The task is to find a share of P replaced by As for Al2Ga2P3N (Pm). At that share of P replaced by As, the lattice parameter b should be 3.828 Å, within 0.007 Å. Calculations with PBE in VASP answer this. The settings at which a calculation may be performed are restricted to 0, 33.3, 66.7 and 100 %.

The first run is at 0 %. It gives 3.742 Å.

An end setting was tried first, and the value was too low. The remaining settings all lie on one side of it. Next comes 66.7 %, which gives 3.831 Å. The target is met within the tolerance. That ends the search after two runs.